Finding the biaxial strain in the (010) plane that gives Zr2TiPdSi4 (Pm) a target volume per atom

This search asks at which biaxial strain in the (010) plane the volume per atom of Zr2TiPdSi4 (Pm) reaches 16.47 Å³, within 0.04 Å³. PET-OMAD-S calculations in UPET 0.3.1 answer it. For this question, the data set offers runs at -2.4, -1.2, 0, +1.2 and +2.4 % and nowhere else.

The first run, at 0 %, gives 16.02 Å³.

The current value is too low, and stretching a crystal usually gives it more volume. The search therefore continues with +2.4 %, where it finds 16.49 Å³.

That meets the target: at +2.4 %, the result is 16.49 Å³.